Which of 10 gold-doped crystals has a substitution energy of 3.41 eV, give or take 0.10 eV? To answer this, we calculate the substitution energy of one candidate after another, using MACE-MPA-0 in MACE. Earlier calculations already give the distance to the site's neighbours for each candidate, as listed in the following table.

```
candidate,crystal structure,defect,mean distance to neighbours (Å)
CdS,wurtzite,"Au-doped, cell of 36 atoms",2.535
InCuSe2,I-42d,"Au-doped, cell of 32 atoms",2.615
FeNi6Pt,Fm-3m,"Au-doped, cell of 32 atoms",2.580
BaPd2,cubic Laves,"Au-doped, cell of 24 atoms",2.883
Fe3Ni13,P-6m2,"Au-doped, cell of 48 atoms",2.588
HfZn2,cubic Laves,"Au-doped, cell of 24 atoms",2.650
Mg3ZnO4,Cmmm,"Au-doped, cell of 32 atoms",2.339
CoSi,P2_13,"Au-doped, cell of 32 atoms",2.630
ZnCd3Te2S2,Cmm2,"Au-doped, cell of 32 atoms",2.780
Ni9Sn2Sb,P4/mmm,"Au-doped, cell of 48 atoms",2.712
```

Among gold-doped crystals, earlier results show that the substitution energy is mostly lower when the distance to the site's neighbours is larger, which gives us a sensible order in which to test the candidates.

We begin the search with Au-doped Fe3Ni13, obtaining a substitution energy of 0.66 eV. Since we are below the target, the next candidate should have a smaller distance to the site's neighbours. We choose Au-doped Mg3ZnO4, whose distance to the site's neighbours is 2.339 Å, and get 4.69 eV. The result lies above the target. Following the rule of thumb, we pick a crystal whose distance to the site's neighbours is larger, namely Au-doped CdS (2.535 Å), and obtain 1.87 eV. The results collected so far, read together with the rule behind the search, place the distance to the site's neighbours of the wanted crystal between 2.339 Å and 2.535 Å. Since no candidate that remains untried has a distance to the site's neighbours in that interval, the search stops here. The nearest value came from Au-doped Mg3ZnO4, which gave 4.69 eV.